Among 16 crystals that contain barium, which one has a Debye temperature equal to 260.37 K, to within 20.00 K? We answer this by calculating the Debye temperature of candidates in turn, using LDA in VASP 6.6.1. The table below gives the mean nearest-neighbour distance of each candidate, taken from earlier calculations.

| candidate | mean nearest-neighbour distance (Å) |
|---|---|
| Ba3ZrHf2O9 (P4/mmm) | 2.231 |
| BaClF (P4/nmm) | 2.781 |
| BaAgAs (P6_3/mmc) | 2.875 |
| Ba4Zr3HfO12 (Im-3m) | 2.244 |
| BaSr2Al3Si3H3 (R3) | 2.112 |
| BaZrO3 (cubic perovskite) | 2.253 |
| Ba2ZrSnO6 (Fm-3m) | 2.230 |
| BaLaFe2O6 (Fm-3m) | 2.066 |
| BaTaO3 (cubic perovskite) | 2.191 |
| Ba4Se3S5 (P1) | 2.527 |
| BaVO3 (cubic perovskite) | 2.093 |
| Ba2ZrPbO6 (Fm-3m) | 2.245 |
| BaScO2F (P4/mmm) | 2.217 |
| Ba2ZrPbO6 (P4/mmm) | 2.253 |
| Ba4I5Cl3 (Pm) | 3.188 |
| BaNbSO2 (P4/mmm) | 2.299 |

Previous results for crystals that contain barium suggest that a larger mean nearest-neighbour distance generally accompanies a lower Debye temperature. The choice of candidate is guided by this.

Take BaVO3 first. Its calculated Debye temperature is 640.05 K. The result is above the target. The next candidate should have a larger mean nearest-neighbour distance, and BaAgAs, at 2.875 Å, gives 252.30 K. That matches the target of 260.37 K, so this crystal is the one sought.